The search covers 15 crystals that contain magnesium, looking for one with a bulk modulus of 178 GPa, within 5 GPa. Each candidate is calculated separately with MACE-MPA-0 in MACE.

Earlier calculations supply one number per candidate, the formation energy:

```
candidate           formation energy (eV/atom)
MgHg3Se4 (Pm)                          −0.4633
LiMgPt4 (P-6)                          −0.5254
Li4Mg2SiSn (Cmm2)                      −0.2961
Mg4CdTe5 (R3m)                         −0.8176
Mg8ZnCdO10 (C2/m)                      −2.4968
Mg6Te5Se (P31m)                        −0.9620
Mg6ZnCdS8 (P-1)                        −1.1834
Mg2ZrTiO6 (P4/mmm)                     −2.5835
Mg2Zn3Se4S (R3m)                       −0.9561
MgAg2SiS4 (Aem2)                       −0.6464
Mg2GaIn3O8 (R-3m)                      −2.0689
MgCd3Se2S2 (Cmm2)                      −0.8065
Mg3ZnO4 (R-3m)                         −2.4840
Li6MgCl8 (Fm-3m)                       −1.9299
LiMg2Zn (Heusler)                      −0.1221
```

A pattern from earlier results for crystals that contain magnesium helps here: those whose formation energy is higher mostly have a bulk modulus that is lower. For LiMg2Zn, the first candidate, the result is 34 GPa. The result lies below the target. We move to a crystal with a lower formation energy, Mg3ZnO4 (−2.4840 eV/atom), and get 154 GPa. The value is below the target, so the next choice is Mg2ZrTiO6, with a lower formation energy of −2.5835 eV/atom, and it gives 178 GPa. That matches the target of 178 GPa within the tolerance, so the search ends with this crystal.